Using PET-OMAD-S+D3(BJ) in UPET 0.3.1, I searched for the biaxial strain in the (010) plane at which BaTiO3 (Amm2) has a density of 6.343 g/cm³, within 0.010 g/cm³. My runs can be set up at -1, 0, +1 and +2 % and nowhere else.

The first run, at 0 %, gives 6.244 g/cm³.

So far the value is too low. Since stretching a crystal usually lowers its density, I moved to -1 %, which gives 6.342 g/cm³. I accepted this value, since it lies within the tolerance, and made no further runs.